### Matching a set minimum direct gap within crystals of space group P3_121

The target is a minimum direct gap of 3.35 eV, with a tolerance of 0.10 eV, among 8 crystals of space group P3_121. Each candidate is calculated in turn with LDA in GPAW 26.7.0. All structures were first relaxed with PBEsol, and these relaxed structures were used here.

For each candidate, the table gives the mean atomic mass, which is known beforehand.

\begin{tabular}{lr}
\hline
candidate & mean atomic mass (u) \\
\hline
BeH2 & 3.68 \\
B2O3 & 13.92 \\
SrLi2SiO4 & 24.20 \\
CdF2 & 50.14 \\
Al2O3 & 20.39 \\
MgF2 & 20.77 \\
ZnF2 & 34.46 \\
BeCl2 & 26.64 \\
\hline
\end{tabular}

Guided by earlier results for crystals of space group P3_121, the search assumes that a higher mean atomic mass mostly means a smaller minimum direct gap.

For SrLi2SiO4, the first candidate, the result is 4.88 eV. That is too high, so a crystal with a higher mean atomic mass comes next: ZnF2, with 34.46 u. It gives 3.58 eV. With the result too high, CdF2 follows, having a higher mean atomic mass of 50.14 u. It gives 1.96 eV. Search result: no match. Based on the results so far and the rule that guided the search, the wanted crystal should have a mean atomic mass between 34.46 u and 50.14 u, but none of the untried candidates falls in that range. The closest value came from ZnF2, at 3.58 eV.